# Searching crystals that contain nitrogen for a target band gap

The search covers 8 crystals that contain nitrogen. The goal is a band gap of 0.7 eV within 0.1 eV, calculated for each candidate in turn with WC in Elk 10.4.9. Before these calculations, another method, PBE, relaxed the structures.

The mean atomic mass is known for all candidates and appears in the following table.

| candidate | structure | mean atomic mass (u) |
|---|---|---|
| TiNbVN3 | P3m1 | 39.0 |
| AlN | zinc blende | 20.5 |
| AlN | rock salt | 20.5 |
| HfN | rock salt | 96.2 |
| Sr2NCl | R-3m | 56.2 |
| CdGeN2 | P3m1 | 53.3 |
| HfMoN2 | P-6m2 | 75.6 |
| Sc3AlN4 | Cmmm | 27.2 |

Among crystals that contain nitrogen, those with a higher mean atomic mass mostly have a smaller band gap in earlier results, and this guides our choice.

For AlN (zinc blende), the first candidate, you obtain 3.2 eV. That is too high, so the next candidate has a higher mean atomic mass: Sr2NCl, with 56.2 u. It gives 1.8 eV. Joining the last two results by a straight line, you expect the target at a mean atomic mass of about 84.2 u. You pick HfMoN2, at 75.6 u, and get 0.0 eV. None of the untried candidates has a mean atomic mass between 56.2 u and 75.6 u, the range that the results and the search rule point to. The search therefore ends without a match after three runs. The closest value comes from HfMoN2: 0.0 eV.